Film height of GeBiSbTe4 (single layer) as a function of biaxial strain in its plane

The aim of this series of runs is to find the biaxial strain in its plane at which the film height of GeBiSbTe4 (single layer) reaches 11.12 Å, within 0.02 Å. Each run is a WC calculation in GPAW 26.7.0. The settings available for runs are -2, -1, 0, +1 and +2 %, and each run uses exactly one of them.

At 0 %, the starting point, the calculation yields 11.02 Å. The result is too low, but one run cannot show which way the setting should change, so the next calculation is done at +1 %. It gives 10.92 Å. According to a linear estimate based on the last two runs, the target is reached at about −1.0 %. The nearest available setting is −1 %, where the result is 11.13 Å. This meets the target of 11.12 Å within the tolerance, and the search stopped after three runs in total.